The aim of this search is to identify, among 12 crystals of space group R-3c, one whose volume per atom equals 13.7 Å³ to within 0.2 Å³. Each candidate was calculated individually with SevenNet at the SevenNet-0+D3(BJ) level. The candidates and their known mean atomic mass are as follows.

| candidate | mean atomic mass (u) |
|---|---|
| In2O3 | 56 |
| Ga2O3 | 37 |
| Rh2O3 | 51 |
| LiTaO3 | 47 |
| TaCuO3 | 58 |
| CdCS3 | 44 |
| YAlO3 | 33 |
| LiNO3 | 14 |
| CaCO3 | 20 |
| LuYO3 | 62 |
| LaLuO3 | 72 |
| Al2O3 | 20 |

The choice of the next candidate draws on earlier results for crystals of space group R-3c, in which a higher mean atomic mass was mostly accompanied by a larger volume per atom. The first candidate is LiNO3, for which the volume per atom comes out at 9.6 Å³. The result is under the target, so we moved to Ga2O3, a crystal with a higher mean atomic mass (37 u). Its value is 9.9 Å³. Being below the target, this result points to a higher mean atomic mass. LuYO3, with 62 u, was therefore calculated next and gives 13.8 Å³. This crystal meets the requirement, and no further candidates were examined.